To find the pressure at which TiFe2BiO6 (R3) has a density of 6.728 g/cm³ (within 0.010 g/cm³), I ran PBEsol calculations in the unnamed plane-wave code. Only 0, 1.5, 3 and 6 GPa are available as settings for the runs.

A first calculation at 6 GPa returns 6.982 g/cm³.

So far the value is too high. The next setting follows from the fact that pressure raises the density, which points to 1.5 GPa. Its result is 6.795 g/cm³.

Drawing a straight line through the last two results gives roughly -0.1 GPa. The next run is at 0 GPa, the nearest available setting, and gives 6.729 g/cm³.

The value is acceptably close to 6.728 g/cm³, so no further runs are needed.

Here are all the runs described above, in the order they were made:

```
pressure (GPa)  density (g/cm³)
6                         6.982
1.5                       6.795
0                         6.729
```